### The biaxial strain in the (001) plane at which Mg3CdHgSe4S (Pm) reaches a given density

The task here is to find the biaxial strain in the (001) plane at which the density of Mg3CdHgSe4S (Pm) comes to 4.66 g/cm³, within 0.01 g/cm³. We answer it by calculation with PBEsol in VASP. Only a discrete set of settings can be examined here, namely -1.2, 0, +1.2 and +2.4 %.

At 0 %, the starting point, the result is 4.62 g/cm³.

It helps here to recall that stretching a crystal usually lowers its density. The value obtained so far is too low, so the next run uses -1.2 %, on the side this indicates, and yields 4.68 g/cm³.

The search ends without a setting that meets the tolerance. The neighbouring settings -1.2 % and 0 % give results on either side of 4.66 g/cm³, and of these -1.2 % comes closest, with 4.68 g/cm³. Interpolating linearly between them places the target at about -0.8 %.